## Selecting a crystal from crystals of space group Pmmm by its longitudinal speed of sound

Among 13 crystals of space group Pmmm, I look for one whose longitudinal speed of sound is 5.41 km/s within 0.10 km/s. Each candidate gets its own SevenNet-l3i5 calculation in SevenNet 0.13.0. The mean nearest-neighbour distance of each candidate is known from earlier calculations and is listed below.

\begin{tabular}{lr}
\hline
candidate & mean nearest-neighbour distance (Å) \\
\hline
Nb3VO8 & 2.018 \\
ZrTi2WO8 & 2.017 \\
Pd2Pt2SiGe & 2.491 \\
Fe2CoPt & 2.488 \\
HfSiGeSnO8 & 1.943 \\
MnFeCoPt & 2.597 \\
FeCoAuPd & 2.684 \\
Co3Ni7PdPt & 2.488 \\
FeCoNiPt & 2.552 \\
SiGe2SnO8 & 1.885 \\
Zr3NbO8 & 2.207 \\
Pd2Pt2GeSn & 2.586 \\
MnFeCo2Ni2Pd2 & 2.557 \\
\hline
\end{tabular}

For crystals of space group Pmmm, earlier results link a larger mean nearest-neighbour distance to a lower value of longitudinal speed of sound in most cases. I pick candidates with this in mind.

1. My first run is for Zr3NbO8, and the result is 7.77 km/s.
2. Above the target. A crystal with a larger mean nearest-neighbour distance comes next, FeCoAuPd with 2.684 Å, giving 4.62 km/s.
3. A linear estimate from the last two results gives a mean nearest-neighbour distance of roughly 2.564 Å. The closest remaining candidate is MnFeCo2Ni2Pd2 (2.557 Å), which yields 5.23 km/s.
4. A straight line through the last two results puts the target at a mean nearest-neighbour distance of about 2.520 Å. Of the candidates left, Pd2Pt2SiGe comes nearest, with 2.491 Å, and it gives 4.12 km/s.
5. With Pd2Pt2SiGe the result went the wrong way, which shows that the mean nearest-neighbour distance is not the only factor. I carry on. To bring the value up, I go to a crystal with a smaller mean nearest-neighbour distance: Fe2CoPt (2.488 Å). It gives 5.47 km/s.

The result lies within the tolerance, so this crystal is the one sought.